Searching single layers that contain sulfur for a wanted effective hole mass

Which of these 11 single layers that contain sulfur has an effective hole mass of 0.379 mₑ, within 0.010 mₑ? I calculated the effective hole mass one candidate at a time with PBE+D3(BJ) in VASP.

Here is the band gap for each candidate, taken from earlier calculations.

```
candidate   band gap (eV)
CdSnS2               0.91
ZrSn2S6              0.97
ZrHf2Se2S4           0.80
ScBiTe2S             0.87
Cu2WS4               1.62
WMo3S8               1.79
TiSn2S6              0.58
HfSn2S6              1.02
ZrHf2TiS8            0.63
WMoS4                1.79
Mo2Se3S              1.57
```

Guide for the choice: in earlier results for single layers that contain sulfur, those with a larger band gap mostly also have a larger effective hole mass.

First candidate: WMo3S8. Its effective hole mass comes out at 0.535 mₑ.

The result is above the target, so the next candidate should have a smaller band gap. HfSn2S6 has 1.02 eV and comes out at 0.378 mₑ.

This result fits, so this crystal is the answer and the search ends.